The aim is a lattice parameter a of 3.4834 Å for YAlN2 (P3m1), with a tolerance of 0.0100 Å. The required share of Al replaced by In is located by a series of SevenNet-0 calculations in SevenNet 0.13.0. The settings considered here are restricted to 0, 33.3, 66.7 and 100 %.

The first run, at 100 %, yields 3.7356 Å.

Since the result at the outermost setting already exceeded the target, only settings on one side were left. The calculation was then repeated with 66.7 %, which gave 3.6517 Å.

The change was in the correct direction but insufficient. A run further on, at 33.3 %, yields 3.6103 Å.

The last step went in the right direction but not far enough, so 0 % is tried next. It gives 3.4813 Å.

The result is therefore sufficiently close to the target of 3.4834 Å, and no further runs were needed.